**Searching crystals of space group R-3m for a target minimum direct gap**

We search 14 crystals of space group R-3m for a minimum direct gap of 2.8 eV, with a tolerance of 0.2 eV. Candidates are calculated one by one using r2SCAN+D4 in the unnamed plane-wave code.

The following table gives the volume per atom of the candidates, taken from earlier calculations.

| candidate | volume per atom (Å³) |
|---|---|
| Mg2GaIn3O8 | 12.09 |
| Sb2Se3 | 27.33 |
| Bi2Se3 | 29.32 |
| CsS2O6 | 11.00 |
| GaP | 20.11 |
| Bi2Te2Se | 33.30 |
| GaIn3Cd2O8 | 13.15 |
| LaCuO2 | 17.96 |
| AlCuO2 | 9.14 |
| NaAlO2 | 9.31 |
| LiAlO2 | 7.92 |
| CdCl2 | 25.09 |
| CsTe2O6 | 15.67 |
| Zn2GaIn3O8 | 12.01 |

For crystals of space group R-3m, earlier results link a larger volume per atom to a smaller minimum direct gap in most cases. The choice of candidates follows this rule. First we calculate GaP: the minimum direct gap is 1.6 eV. The value is too low. CsTe2O6, with a smaller volume per atom of 15.67 Å³, comes next and gives 1.0 eV. Against expectation, CsTe2O6 moved the result away from the target. The volume per atom alone does not decide, and the search continues. Since the value is below the target, the next choice is NaAlO2, whose volume per atom is smaller at 9.31 Å³. The result is 6.0 eV. A straight line through the last two results puts the target at a volume per atom of about 13.38 Å³. Of those left, GaIn3Cd2O8 comes nearest (13.15 Å³), and it gives 1.6 eV. Drawing a straight line through the last two results gives a volume per atom of about 12.10 Å³ for the target. Next, then, is Mg2GaIn3O8 (12.09 Å³), with 2.7 eV. The search ends with this crystal, which meets the target after five runs.